One candidate at a time, MS2 calculations in VASP 6.6.1 give the lattice parameter a of 13 crystals with the cubic perovskite structure, until one reaches 5.67 Å within 0.03 Å. The table lists the known mean atomic mass of every candidate.

| candidate | mean atomic mass (u) |
|---|---|
| AlGaO3 | 29 |
| BaPbO3 | 79 |
| BaZrO3 | 55 |
| SrRuO3 | 47 |
| CsPbCl3 | 89 |
| BaCrO3 | 47 |
| PbZrO3 | 69 |
| BaSnO3 | 61 |
| BaMoO3 | 56 |
| NaNbO3 | 33 |
| GeSnO3 | 48 |
| NaSbO3 | 39 |
| AlInO3 | 38 |

In crystals with the cubic perovskite structure, earlier results link a higher mean atomic mass mostly to a larger lattice parameter a. This trend guides which candidate comes next.

1. First, NaSbO3 is calculated: 3.91 Å.
2. This is too low, so a crystal with a higher mean atomic mass is next: CsPbCl3, at 89 u. It gives 5.67 Å.

This crystal satisfies the target within tolerance and is the one sought.